To answer at which share of P replaced by As the mean nearest-neighbour distance of LiZnP (half-Heusler) reaches 2.521 Å within 0.005 Å, runs with PBE in VASP are carried out. Within this work, runs are possible at 0, 25, 50, 75 and 100 % and at no other settings.

At 75 %, the first run yields 2.537 Å. The value is too high. Which way to move is not yet known from one run, so 25 % is tried next and gives 2.505 Å.

A straight line through the last two runs reaches the target at about 50 %. The nearest available setting is 50 %, and it gives 2.521 Å. The tolerance is satisfied at this point, which concludes the search.